Finding a crystal with a given band gap among crystals that contain chlorine

Among 9 crystals that contain chlorine, I searched for one whose band gap is 4.2 eV to within 0.1 eV. Each candidate was calculated separately with PBEsol0 in VASP. Structural relaxation was done separately, with PBEsol, before these runs. The candidates and their known mean atomic mass are as follows.

```
candidate   structure  mean atomic mass (u)
LuClO          P4/nmm                 75.47
Cs2HfI3Cl3        R3m                103.48
BiClO          P4/nmm                 86.81
RbCl        CsCl type                 60.46
NdClO            Cmme                 65.23
Na5BrCl4         R-3m                 33.67
Rb4I3Cl         Pm-3m                 94.75
AlAgCl4         P-42c                 46.11
CsAgCl2        P4/mmm                 77.92
```

For crystals that contain chlorine, earlier results show that a higher mean atomic mass mostly goes with a smaller band gap, and I choose the next candidate on that basis.

I began with LuClO, whose band gap I calculated as 7.3 eV.

The result is above the target. Next came Cs2HfI3Cl3, with a higher mean atomic mass of 103.48 u, which gave 4.2 eV.

This is the crystal the search was meant to find, and no further candidates need checking.